# Ionisation energy across films that contain oxygen: search for a target value

The task was to identify, among 11 films that contain oxygen, a crystal with an ionisation energy of 6.843 eV ± 0.100 eV. I calculated candidates one by one using HSEsol in the unnamed plane-wave code. I took the structures from an earlier relaxation at the r2SCAN level. Earlier calculations provide the band gap for all candidates. I list them here.

```
candidate          crystal structure    film  band gap (eV)
NaIO4(001)                    I4_1/a  11.4 Å          4.019
MgZnO2(010)                     C2/m   4.5 Å          1.613
MgTiO3(0001)                     R-3  13.9 Å          5.247
CdO(001)                    P4_2/mnm   7.2 Å          1.764
TiZnO3(0001)                     R-3  13.8 Å          4.799
MgZn4O5(100)                    C2/m   4.3 Å          1.142
TaVO5(010)                    P2_1/m   7.5 Å          3.148
Mg3Zn2CdO6(10-10)               P31m  14.9 Å          3.133
Cs2O(11-20)                     R-3m   4.1 Å          1.669
LiNbO3(001)                     C2/c  14.7 Å          4.097
ThSiO4(110)                 I4_1/amd   5.0 Å          5.309
```

Earlier results for films that contain oxygen link the two properties: a larger band gap mostly means a higher ionisation energy. I pick the candidate accordingly. I began with MgZn4O5(100), whose ionisation energy I calculated as 5.838 eV. The result is below the target. Next came CdO(001), with a larger band gap of 1.764 eV, which gave 6.596 eV. Since the value falls short of the target, I took Mg3Zn2CdO6(10-10), whose band gap is larger at 3.133 eV. The result was 6.863 eV. With this result inside the tolerance, I have found the crystal, after three runs.